# Finding a match for a given formation energy in crystals that contain strontium

Which of these 10 crystals that contain strontium has a formation energy of -2.1730 eV/atom, within 0.1000 eV/atom? We calculate the formation energy one candidate at a time, using PBE in GPAW.

From earlier calculations, the volume per atom of every candidate is known. It is listed below.

```
candidate           volume per atom (Å³)
SrZr2PbO6 (Pmm2)                   14.72
BaSrHfTiO6 (Pmmm)                  13.66
Sr2RuSnO6 (Fm-3m)                  13.16
Sr2TaVO6 (P4/mmm)                  12.82
CsSr2AsCl2 (P-6m2)                 35.29
Sr2TiTaO6 (Fm-3m)                  12.90
Sr3Cd (Fm-3m)                      41.79
SrMgGe (P-6m2)                     28.78
Sr2Sn2As3Cl3 (Cm)                  29.28
SrCaTi2O6 (I4mm)                   12.29
```

Guide for the choice: among crystals that contain strontium, a larger volume per atom has mostly come with a higher formation energy in earlier results. Sr2TiTaO6 is calculated first and gives -3.0300 eV/atom. The result is below target. We move to a larger volume per atom and pick SrZr2PbO6 (14.72 Å³). Result: -2.8769 eV/atom. Below target. Next candidate: SrMgGe, whose volume per atom is larger at 28.78 Å³. Result: -0.3959 eV/atom. The search ends here without a match. The expected volume per atom lies between 14.72 Å³ and 28.78 Å³. This follows from the data collected and the rule used to pick candidates. The untried candidates all lie outside this range. SrZr2PbO6 came closest, with -2.8769 eV/atom.